The question for Ga3Pt5 (Cmmm) is which pressure puts its density at 16.713 g/cm³, allowing 0.070 g/cm³ either way. We find out with PBE calculations in GPAW. Calculations were possible only at 0, 5, 10 and 15 GPa.

Our first run is at 0 GPa, and it comes out at 16.082 g/cm³. The value so far is too low. Since pressure raises the density, the next setting should lie on the side that corrects this, so we try 5 GPa, which gives 16.481 g/cm³.

A straight line through the last two runs reaches the target at about 7.9 GPa. The nearest available setting is 10 GPa, which gives 16.841 g/cm³. The search ends without a match. The target of 16.713 g/cm³ falls between the results for the neighbouring settings 5 GPa and 10 GPa, but both miss it by more than the tolerance. Of the two, 10 GPa comes closest with 16.841 g/cm³, and a straight line between them meets the target at about 8.2 GPa.